The uniaxial stress of CsBa (C2/m) should come to −0.041 GPa, within 0.004 GPa. The question is which strain along [010] under uniaxial stress achieves this. Runs with PBEsol in VASP are used to find out. The search is limited to -1, -0.5, +0.5 and +1 %. Runs cannot be made at any other setting.

First run: at −0.5 %, the value is −0.021 GPa. So far the result is too high. Since more stretching needs more tensile stress, the search moves to −1 %. That run gives −0.042 GPa. That is close enough to −0.041 GPa. No further runs are needed.